Adjustment of strain along [110] under uniaxial stress to a target volume per atom in SiC (zinc blende)

The question is at which strain along [110] under uniaxial stress the volume per atom of SiC (zinc blende) reaches 10.079 Å³, within 0.010 Å³. It is answered by calculations with Tersoff in LAMMPS 22 Jul 2025. At settings other than 0, +1.2, +2.4 and +3.6 %, no runs could be done.

The calculation at +1.2 % serves as a starting point and gives 10.177 Å³.

The current result is too high, and stretching a crystal usually gives it more volume. This fixes the side on which the next setting is chosen. At 0 % the calculation gives 10.085 Å³.

Since this value satisfies the tolerance, the search terminates after two runs.